At what biaxial strain in the (001) plane is the in-plane stress of K2CuSb (Cmcm) equal to 0.516 GPa, within 0.060 GPa? PET-OMAD-S calculations in UPET give the answer. Runs are possible only at the following settings: -2, -1, +1 and +2 %.

The first run, at -2 %, gives -0.696 GPa.
The value so far is too low. Since more stretching needs more tensile stress, the next setting is -1 %. It gives -0.354 GPa.
A straight line through the last two runs reaches the target at about +1.5 %. The nearest available setting is +2 %, which gives 0.622 GPa.
Since the target falls between -1 % and +2 %, a run at +1 % follows. It gives 0.320 GPa.
No setting meets the target. +1 % and +2 % are neighbours, and the target lies between their results, but neither is within the tolerance. The closest is +2 %, with 0.622 GPa. A straight line between the two results reaches 0.516 GPa at about +1.6 %.